I wanted to know at which pressure the lattice parameter a of SrTiO3 (Amm2) reaches 3.929 Å, within 0.002 Å. I answered this with calculations using PBE in SIESTA. Only the settings 0, 1.5, 3, 4.5 and 6 GPa are open to calculation here.

At 4.5 GPa, the first run gives 3.908 Å.
So far the value is too low. Since pressure usually shortens the lattice parameters, I moved to 3 GPa, which gives 3.917 Å.
Drawing a straight line through the last two points puts the target at about 1.0 GPa. At 1.5 GPa, the closest available setting, the result is 3.928 Å.
I accepted this value, since it lies within the tolerance, and made no further runs.